## Finding the strain along [0001] under uniaxial stress that brings W3MoS8 (P-6m2) to a chosen minimum direct gap

To find where the minimum direct gap of W3MoS8 (P-6m2) comes to 0.992 eV, within 0.006 eV, we vary the strain along [0001] under uniaxial stress and calculate each setting with GFN1-xTB in tblite. We can compute the crystal only at -1.2, 0, +1.2 and +2.4 %.

The search opens at -1.2 % with a result of 1.108 eV. No setting lies past the first one, and that first run gives a value that is too high. The search therefore turns to the remaining side and tries 0 %, which produces 1.075 eV. Drawing a straight line through the two latest points puts the target near +3.0 %. At +2.4 %, the nearest setting we can use, the value is 0.991 eV. This one is within the tolerance, and the search finishes.